### Setting strain along [11-20] under uniaxial stress to reach a chosen volume per atom in GaInP2 (P3m1)

For GaInP2 (P3m1), the question is which strain along [11-20] under uniaxial stress yields a volume per atom of 24.248 Å³, within 0.020 Å³. The answer is sought through GFN1-xTB calculations performed with tblite. Results can be obtained at 0, +1, +2 and +3 %. Intermediate or additional settings are not available.

Starting at 0 %, the value obtained is 24.145 Å³. At this stage the result is too low. It is known that stretching a crystal usually gives it more volume. The search therefore moves to +1 %, where the value is 24.253 Å³. With this result inside the tolerance, the search stops. Interpolation between the calculated points gives about +0.95 % for a value of exactly 24.248 Å³.